**Selecting among mercury-doped crystals by change in volume per atom**

Which of 12 mercury-doped crystals has a change in volume per atom of 0.9 %, within 0.2 %? To answer this, the change in volume per atom is calculated for one candidate at a time with PET-OMat-S in UPET 0.3.1. Values of the distance to the site's neighbours for all candidates, obtained in earlier calculations, are collected in the table below.

<table>
<tr><th>candidate</th><th>crystal structure</th><th>defect</th><th>mean distance to neighbours (Å)</th></tr>
<tr><td>GeB12C2</td><td>Cm</td><td>Hg-doped, cell of 30 atoms</td><td>2.338</td></tr>
<tr><td>NbAl10W</td><td>P312</td><td>Hg-doped, cell of 48 atoms</td><td>2.882</td></tr>
<tr><td>TlBiSe2</td><td>R-3m</td><td>Hg-doped, +2% biaxial strain in the (0001) plane, cell of 28 atoms</td><td>3.274</td></tr>
<tr><td>Sc5In2N7</td><td>Immm</td><td>Hg-doped, cell of 28 atoms</td><td>2.433</td></tr>
<tr><td>Ag</td><td>fcc</td><td>Hg-doped, cell of 27 atoms</td><td>2.966</td></tr>
<tr><td>Cu2ZnSnS4</td><td>I-4</td><td>Hg-doped, cell of 32 atoms</td><td>2.567</td></tr>
<tr><td>Al2GaN3</td><td>Cm</td><td>Hg-doped, cell of 36 atoms</td><td>2.229</td></tr>
<tr><td>Al3In2As5</td><td>Imm2</td><td>Hg-doped, cell of 30 atoms</td><td>2.651</td></tr>
<tr><td>AuPS4</td><td>I-4</td><td>Hg-doped, cell of 24 atoms</td><td>2.581</td></tr>
<tr><td>Sr3CdF8</td><td>Pm-3m</td><td>Hg-doped, cell of 48 atoms</td><td>2.492</td></tr>
<tr><td>Li2TaNbO6</td><td>R3</td><td>Hg-doped, cell of 40 atoms</td><td>2.458</td></tr>
<tr><td>TiZnCdSe4</td><td>I-4</td><td>Hg-doped, −3% biaxial strain in the (001) plane, cell of 35 atoms</td><td>2.690</td></tr>
</table>

In earlier results for mercury-doped crystals, a smaller change in volume per atom was mostly found where the distance to the site's neighbours was larger. This relation, limited to mercury-doped crystals, is used to select candidates.

Beginning with Hg-doped Cu2ZnSnS4, the result is 3.1 %. The result is above the target, which points to a crystal with a larger distance to the site's neighbours. Hg-doped NbAl10W, whose distance to the site's neighbours is 2.882 Å, gives 1.2 %. Joining the last two results by a straight line gives a distance to the site's neighbours of about 2.932 Å for the target. Hg-doped Ag, with 2.966 Å, is the closest of those remaining and gives 0.8 %. The crystal sought has therefore been found, after three runs.